Here the biaxial strain in the (001) plane serves as the setting to be tuned. The goal is a volume per atom of 22.882 Å³ for YMgAuPb (F-43m), within 0.050 Å³, as calculated with AM05 in VASP. The calculations are available only at the following settings: -1, 0, +1 and +2 %.

The first run, at 0 %, gives 22.665 Å³. It is known that stretching a crystal usually gives it more volume. With the current value too low, this fixes the side on which the next setting lies. The run at +1 % gave 22.787 Å³.

A linear estimate from the last two results points to about +1.8 %. The run at +2 %, the closest available setting, gives 23.047 Å³. The search ends without a setting that meets the target. The results for the neighbouring settings +1 % and +2 % enclose the target of 22.882 Å³. Both lie outside the tolerance. The better of the two is +1 %, which gives 22.787 Å³. Interpolating linearly between them gives about +1.4 % for the target.